### Tuning the mean nearest-neighbour distance of LaFe2P2 (I4/mmm) by biaxial strain in the (001) plane

This section describes a search for the biaxial strain in the (001) plane that brings the mean nearest-neighbour distance of LaFe2P2 (I4/mmm) to 2.3923 Å, with a tolerance of 0.0020 Å. All runs use PBE in VASP 6.6.1. No setting other than -1.6, -0.8, 0, +0.8 and +1.6 % can be used in a run.

At +0.8 %, a value of 2.3999 Å is obtained in the first run. So far the result is too high. It is known that stretching a crystal usually moves its atoms apart. The search is therefore moved to -0.8 %, and 2.3845 Å is obtained. The last two runs are joined by a straight line, which meets the target at roughly +0.01 %. A run at 0 %, the nearest available setting, yields 2.3920 Å. This is within the tolerance around the target of 2.3923 Å, and the search is ended after three runs.